We looked for the shear strain between [1-100] and [11-20] at which GeSb2Te4 (R3m) has a mean nearest-neighbour distance of 2.9832 Å, to within 0.0010 Å, using rev-vdW-DF2 in VASP 6.6.1. The possible settings were 0, +1.8, +3.6 and +5.4 %, and runs were restricted to these.

The first run, at +3.6 %, gave 2.9726 Å. Too low. With only one point the direction was unclear, so we ran a second calculation at +5.4 %, which gave 2.9634 Å.

Following a straight line through the last two points, the target should be reached near +1.5 %. We used +1.8 %, the nearest available setting, and obtained 2.9827 Å. It lay within the tolerance, and the search stopped there.

The runs described above are collected in the following table, in the order they were made.

| strain (%) | mean nearest-neighbour distance (Å) |
|---|---|
| 3.6 | 2.9726 |
| 5.4 | 2.9634 |
| 1.8 | 2.9827 |